**Finding the share of Si replaced by Pb that gives Si2GeSn (Pmm2) a chosen lattice parameter a**

At which share of Si replaced by Pb does the lattice parameter a of Si2GeSn (Pmm2) reach 4.2110 Å, to within 0.0200 Å? Calculations with PET-OMAD-S in UPET are used to find out. A run may be requested at 0, 25, 50, 75 and 100 %, but not at any other setting.

The first run, at 0 %, gives 4.0513 Å. With the first run already at an end of the range and its value too low, there was just one direction left to go. Moving that way to 25 % gave 4.2116 Å. The result falls within the tolerance, so no further runs are needed. In all, two runs were made.